# A search over biaxial strain in the (010) plane for a target mean nearest-neighbour distance of CuSbSe2 (Pnma)

We want to find the biaxial strain in the (010) plane at which the mean nearest-neighbour distance of CuSbSe2 (Pnma) reaches 2.4679 Å, within 0.0010 Å. To answer this, we run calculations with PBE in VASP 6.6.1. For this question, the available settings are -3, -2, -1 and 0 %, and we cannot compute any values in between.

We start at -1 % and obtain 2.4713 Å. The current value is too high, and stretching a crystal usually moves its atoms apart. The next setting is therefore -3 %. It returns 2.4606 Å. A linear estimate from the last two points puts the target at about -1.6 %. The closest setting available is -2 %, and it yields 2.4657 Å. The target of 2.4679 Å lies between the results for -2 % and -1 %, two neighbouring settings, but neither result falls within the tolerance. The closest is -2 %, with 2.4657 Å. A straight line between the two results reaches the target at about -1.6 %.